For In2AsN (R3m), which strain along [0001] under uniaxial stress gives a density of 6.13 g/cm³, within 0.01 g/cm³? Each run is an r2SCAN calculation in VASP. Only the following settings are available: -2, -1, 0, +1 and +2 %.

The search begins at 0 %, with a result of 6.15 g/cm³. Because stretching a crystal usually lowers its density and the current value is too high, the next setting to try is +1 %. This yields 6.13 g/cm³. The target was 6.13 g/cm³. This result is within the tolerance, so the search ends.